For CdCu2SnO4 (P-3m1), the biaxial strain in the (11-20) plane is sought at which the mean nearest-neighbour distance equals 1.882 Å within a tolerance of 0.001 Å. The mean nearest-neighbour distance is calculated with LDA using VASP. Calculations are available only at -0.8, 0, +0.8 and +1.6 %.

The search begins at 0 %, where the result is 1.880 Å.

So far the result is too low. It is known that stretching a crystal usually moves its atoms apart. The search therefore moves to +1.6 %, and the result there is 1.890 Å.

The results at 0 % and +1.6 % lie on either side of the target. A run at +0.8 %, which falls between them, gives 1.885 Å.

The search ends without a setting that satisfies the tolerance. Settings 0 % and +0.8 % are neighbours, and the target of 1.882 Å lies between their results. Of these, 0 % comes closest, at 1.880 Å. Interpolating linearly, the target would be reached near +0.32 %.